Using PBEsol in GPAW, I searched for the thickness of a film with (11-20) faces at which TaNbC2 (P-6m2) has a mean nearest-neighbour distance of 2.154 Å, within 0.003 Å. Keep in mind that calculations could only be done for 4.5, 6.1, 7.6 and 9.1 Å.

Starting at 6.1 Å, the result is 2.099 Å. To see which way to go from a value that is too low, a second run at 9.1 Å is needed. It gives 2.152 Å. Close enough: the result is within tolerance, and two runs were needed in total.